Adjustment of the lattice parameter a of Cu2O (Pn-3m) by pressure

The following runs, performed with MACE-MPA-0 in MACE, seek the pressure that brings the lattice parameter a of Cu2O (Pn-3m) to 4.267 Å, with a tolerance of 0.010 Å. Calculations are available only at the following settings: 0, 5, 10, 15 and 20 GPa.

Starting at 20 GPa, the value obtained is 4.124 Å. So far the result is too low. It is known that pressure usually shortens the lattice parameters. The search therefore moves to 15 GPa, which yields 4.156 Å. A linear estimate based on the last two results places the target near -2.3 GPa. The closest setting that can be used is 0 GPa, and it yields 4.292 Å. The straight line defined by the last two runs meets the target at approximately 2.8 GPa. The next run is therefore made at 5 GPa, the nearest available setting, giving 4.237 Å. Between the neighbouring settings 0 GPa and 5 GPa the result passes the target of 4.267 Å, but neither setting comes within the tolerance. The setting 0 GPa gives the closest value, 4.292 Å. Interpolating linearly, the target would be reached at roughly 2.3 GPa.